Among 11 crystals that contain carbon, one with a minimum direct gap of 2.36 eV ± 0.20 eV is sought. Each candidate is calculated in turn, using PBE in GPAW. The crystal structures were relaxed beforehand with PBEsol.

Candidates and their known mean atomic mass:

| candidate | mean atomic mass (u) |
|---|---|
| CO2 (Ima2) | 14.67 |
| Ti3CO8 (R3m) | 23.63 |
| Li4PC2N3 (Amm2) | 12.48 |
| CO2 (P6_222) | 14.67 |
| ZrC (P6_3mc) | 51.62 |
| BC2N (P222_1) | 12.21 |
| SnC2O6 (C222) | 26.53 |
| SnC (P3m1) | 65.36 |
| HfSi4C5 (P3m1) | 35.09 |
| TiC2O6 (C2) | 18.65 |
| CaP2C (R-3m) | 28.51 |

The choice relies on earlier results for crystals that contain carbon: where the mean atomic mass is higher, the minimum direct gap is mostly smaller. First candidate: TiC2O6. Its minimum direct gap is 3.47 eV. A candidate with a higher mean atomic mass should bring the value down. The next one is SnC2O6, whose mean atomic mass is 26.53 u, and it gives 2.26 eV. With a target of 2.36 eV, this crystal meets the criterion, and no further crystals are needed.